I was looking for one among 13 crystals that contain cadmium with a formation energy of -2.5029 eV/atom, to within 0.0600 eV/atom. Each candidate was calculated in turn in MACE using MACE-MPA-0. The volume per atom of each candidate was already known from earlier calculations:

| candidate | structure | volume per atom (Å³) |
|---|---|---|
| Zn3CdTe4 | Amm2 | 31.535 |
| CdCuO2 | P4/mmm | 12.048 |
| BaCd3O4 | Pm-3m | 15.850 |
| Mg8ZnCdO10 | R-3m | 10.082 |
| ZnCdTe2 | R3m | 33.236 |
| GaCd2AgO4 | Aem2 | 15.584 |
| MgZnCd2Te2Se2 | P1 | 30.779 |
| Cd2Ag4AuPd | R-3m | 18.354 |
| CdCuSeS | Pmm2 | 23.376 |
| Cd4SeS3 | P3m1 | 27.237 |
| CdHgSeS | P3m1 | 28.638 |
| Ba2Ca2CdPd3O8 | P4/mmm | 16.161 |
| CdCuAgSiS4 | I-4 | 21.179 |

Earlier results for crystals that contain cadmium showed that those with a larger volume per atom mostly had a higher formation energy, so I used that to guide the choice. First I calculated BaCd3O4. Its formation energy was -1.3474 eV/atom. The result was above the target, so the next candidate needed a smaller volume per atom. I chose Mg8ZnCdO10 (10.082 Å³), which gave -2.5092 eV/atom. Since that was close enough to -2.5029 eV/atom, this crystal was the one sought.